Task: find which of 16 crystals that contain scandium has a shear modulus of 70 GPa, within 5 GPa. The shear modulus is calculated for one candidate at a time, with PET-OMat-S in UPET 0.3.1.

From earlier calculations, the formation energy of every candidate is known. It is listed below.

| candidate | structure | formation energy (eV/atom) |
|---|---|---|
| ScIn4SbAs5N | P3m1 | -0.09 |
| KScI2N2 | P4/mbm | -0.97 |
| ScCuTeS | Pmm2 | -0.94 |
| YSc2Al2N5 | R3m | -1.51 |
| Sc2GaIn3N6 | Cm | -0.48 |
| ScAl2InN4 | P-42m | -1.05 |
| Sc2Al3InN6 | P31m | -1.19 |
| Sc2AlInN4 | Cmmm | -1.12 |
| Y3Sc4GaN8 | Pm | -1.59 |
| Sc2AlInN4 | Fmmm | -1.11 |
| Sc2Ta2Al3 | P6/mmm | -0.32 |
| Sc3PbC | Pm-3m | -0.70 |
| Sc2CS | P3m1 | -0.90 |
| Sc4InN5 | Immm | -1.50 |
| Sc3Al3In2N8 | Pm | -1.11 |
| ScRu | CsCl type | -0.50 |

In earlier results for crystals that contain scandium, formation energy and shear modulus mostly move in opposite directions. A higher formation energy points to a lower shear modulus. The next candidate is picked on that basis.

First candidate: Sc3Al3In2N8. Its shear modulus is 61 GPa. Too low. We choose Sc2Al3InN6, with a lower formation energy of -1.19 eV/atom. It gives 69 GPa. The target was 70 GPa. This crystal meets it, so the search stops.